Take AlGa5As3P3 (Pm). Which biaxial strain in the (100) plane gives it a volume per atom of 22.01 Å³, to within 0.03 Å³? We'll find out by running PBE in VASP. The choices are -2.25, -1.5, -0.75 and 0 %. Those are the only settings we can run.

Start with 0 %. It comes out at 22.22 Å³. So far the value is too high. We know that stretching a crystal usually gives it more volume. So the next setting is -0.75 %. It gives 22.03 Å³. This one is within the tolerance. So we are finished. It took two runs.